At what pressure does the lattice parameter c of TiAlMoC (P-3m1) reach 13.465 Å, within 0.007 Å? Calculations with PET-OMat-S in UPET answer this question. Runs are possible at 0, 2, 4 and 6 GPa and at no other setting.

We begin at 0 GPa. The result is 13.558 Å.

At this stage the value is too high. Because pressure usually shortens the lattice parameters, the search moves to 2 GPa. The result is 13.510 Å.

By a linear estimate, the target lies at about 3.9 GPa. The closest setting we can use is 4 GPa, which gives 13.465 Å.

The tolerance is satisfied. The search therefore ends.